## Searching crystals of space group I4/mmm that contain platinum for a wanted net spin moment per atom

We looked for a crystal among 8 crystals of space group I4/mmm that contain platinum whose net spin moment per atom is 0.58 μB, with a tolerance of 0.05 μB. Each candidate was calculated in turn with PBEsol in Quantum ESPRESSO 7.5. From earlier calculations we already know the density of states near the Fermi level for every candidate. These values are shown here:

\begin{tabular}{lr}
\hline
candidate & DOS within 0.2 eV of the Fermi level (states/eV per atom) \\
\hline
Ni2Pt & 1.57 \\
Co4Pt5 & 0.95 \\
Co8Pt & 1.03 \\
Fe2Pt & 0.91 \\
Mn4Pt5 & 0.80 \\
VPt3 & 0.93 \\
HfCo2Pt2 & 0.85 \\
Fe4Ni3Pt & 0.62 \\
\hline
\end{tabular}

Our choice was guided by earlier results for crystals of space group I4/mmm that contain platinum, where those with a higher density of states near the Fermi level mostly have a smaller net spin moment per atom. For Co8Pt, our first candidate, we get a net spin moment per atom of 1.53 μB. This is higher than we want, so we went to Ni2Pt, whose density of states near the Fermi level of 1.57 states/eV per atom is higher. We get 0.55 μB. So this is the crystal we were looking for.